**Setting the volume per atom of CsSnIBr2 (Amm2) by variation of strain along [001] under uniaxial stress**

Calculations (PET-MAD-S 1.6, UPET) are used to find at which strain along [001] under uniaxial stress the volume per atom of CsSnIBr2 (Amm2) equals 41.9 Å³, to within 0.1 Å³. Calculations can be carried out at -2, -1, 0, +1 and +2 % and at no other settings.

The search begins at −1 %, which gives 42.1 Å³.

The value so far is too high. Since stretching a crystal usually gives it more volume, the next setting was taken on the side this indicates: −2 %, which gave 41.9 Å³.

This falls within the tolerance, so no further settings were tried.